## Finding a crystal with a chosen elastic constant C13 among crystals that contain lutetium

Question: which of 14 crystals that contain lutetium has an elastic constant C13 of 126.9 GPa, within 3.0 GPa? The elastic constant C13 is calculated one candidate at a time with SevenNet-0 in SevenNet. From earlier calculations, the volume per atom of each candidate is known:

```
candidate           volume per atom (Å³)
LaLuGa2O6 (P4/mmm)                 11.49
LuHS (P4/nmm)                      14.43
LuYO2F2 (R3m)                      12.96
LuYO3 (R-3c)                       14.13
LaLu2BiO6 (P-3m1)                  16.10
LaLuY2O6 (P3m1)                    14.23
LuAl3O6 (R3)                        9.74
LuScAl2O6 (P4/mmm)                  9.86
LuPtBi (P4_2/mmc)                  25.20
LuScPCl (R3m)                      19.77
LaLu2AlO6 (R3)                     13.26
LuSc2AlO6 (R3)                     11.52
La2LuScO6 (P3m1)                   14.49
LuYO3 (P3m1)                       13.32
```

Earlier results for crystals that contain lutetium show that those with a larger volume per atom mostly have a lower elastic constant C13. This guides the choice of the next candidate.

1. The search starts at LuYO3 (P3m1), which gives an elastic constant C13 of 105.7 GPa.
2. Too low. LuScAl2O6, whose volume per atom is 9.86 Å³, is smaller in volume per atom and gives 126.6 GPa.

This crystal matches the target within the tolerance, which ends the search after two runs.